# Search among crystals that contain aluminium for a set formation energy

Using the unnamed code with PBEsol, we calculate the formation energy of 13 crystals that contain aluminium one by one until one comes to −1.256 eV/atom, within 0.060 eV/atom.

Earlier calculations already provide the volume per atom for every candidate, listed here.

\begin{tabular}{lr}
\hline
candidate & volume per atom (Å³) \\
\hline
Al6AsN5 (Cm) & 12.04 \\
Sc4AlGaN6 (C2/m) & 10.46 \\
Al2GaInSb4 (P3m1) & 30.31 \\
Sc3Al3Ga2Pt (P-62m) & 17.34 \\
AlCuS2 (I-42d) & 18.05 \\
BeAl2SiP4 (I-42m) & 18.47 \\
AlGa3As3N (P3m1) & 19.77 \\
AlInAu2O4 (R-3m) & 12.75 \\
AlGa3SbAs2P (Pm) & 23.39 \\
ScAlIn2O6 (R3) & 11.28 \\
NbAlC2 (P-6m2) & 10.60 \\
AlIn5As2P4 (P3m1) & 25.68 \\
Al2W2S5O3 (Imm2) & 14.91 \\
\hline
\end{tabular}

For crystals that contain aluminium, earlier results link a larger volume per atom to a higher formation energy in most cases. Candidates are picked with this in mind.

We begin with Al2GaInSb4, which gives −0.086 eV/atom. To bring the value down, the next candidate has a smaller volume per atom. This is AlGa3As3N at 19.77 Å³, giving −0.163 eV/atom. Too high. The next choice is Sc4AlGaN6, whose volume per atom of 10.46 Å³ is smaller, and its result is −1.556 eV/atom. Linear estimate from the last two results: a volume per atom of about 12.47 Å³. The nearest remaining candidate, AlInAu2O4 at 12.75 Å³, gives −1.382 eV/atom. The straight line through the last two results reaches the target at a volume per atom of about 14.41 Å³. Next is Al2W2S5O3, whose volume per atom of 14.91 Å³ is nearest, and the result is −1.267 eV/atom. This is within the tolerance, so this crystal is the one sought.